It was to be found which of 8 crystals that contain bromine reaches a band gap of 0.50 eV, within 0.03 eV. For this, the candidates were calculated one at a time with RPBE, using PySCF. The calculations were done on structures that had previously been relaxed with PBE. The mean atomic mass is already known for every candidate and is listed below:

| candidate | structure | mean atomic mass (u) |
|---|---|---|
| Cs2SnI4Br2 | Imm2 | 116.9 |
| CsGeI2Br | Pmm2 | 107.8 |
| CsGeI2Br | Pmmm | 107.8 |
| CsGeI2Br | C2 | 107.8 |
| PbBrF | P4/nmm | 102.0 |
| PbIBr | P4/nmm | 138.0 |
| CsGeI2Br | Fmmm | 107.8 |
| PbBrCl | P4/nmm | 107.5 |

Earlier results for crystals that contain bromine show that those with a higher mean atomic mass mostly have a smaller band gap, and this was used to guide the choice of candidates.

For CsGeI2Br (Pmm2), the first candidate, the band gap came out as 1.42 eV. To bring the result down, Cs2SnI4Br2 was taken next, as its mean atomic mass of 116.9 u is higher. It gave 0.49 eV. The tolerance is met, so this is the crystal that was being looked for.